One at a time, 11 crystals that contain tin are examined with PET-OMat-S in UPET 0.3.1 to find a crystal whose Young's modulus comes to 41.8 GPa, within 3.0 GPa.

Previous calculations have established the mean nearest-neighbour distance of all the candidates, which are summarised in the table below.

| candidate | structure | mean nearest-neighbour distance (Å) |
|---|---|---|
| Al2AgSn2Sb | P-6m2 | 2.922 |
| In4Au3Sn2 | P3m1 | 2.897 |
| Si6Ge7Sn | R3 | 2.435 |
| Sn2Pb6Se5S3 | Pm | 2.945 |
| Si3Sn5 | R3m | 2.633 |
| Zr6SiSnB | P-62m | 2.734 |
| In3Cu4Sn | Pmm2 | 2.630 |
| Ni3PdSi2Sn2 | Pm | 2.388 |
| Ge2Sn3Pb | Imm2 | 2.746 |
| GeSnTeSe | P4/mmm | 2.998 |
| GeSn2C | R3m | 2.347 |

Previous results for crystals that contain tin reveal that the mean nearest-neighbour distance and the Young's modulus tend to move in opposite directions, those with a larger mean nearest-neighbour distance mostly having a lower Young's modulus. This helps to narrow the search.

The first calculation, for Ni3PdSi2Sn2, yields 105.5 GPa. The result exceeds the target, and the search turns to a larger mean nearest-neighbour distance. The choice is Ge2Sn3Pb, at 2.746 Å, which yields 49.8 GPa. With the value above the target, In4Au3Sn2 is chosen for its larger mean nearest-neighbour distance of 2.897 Å. Its result is 41.9 GPa. That matches the target of 41.8 GPa, so this crystal is the one being looked for.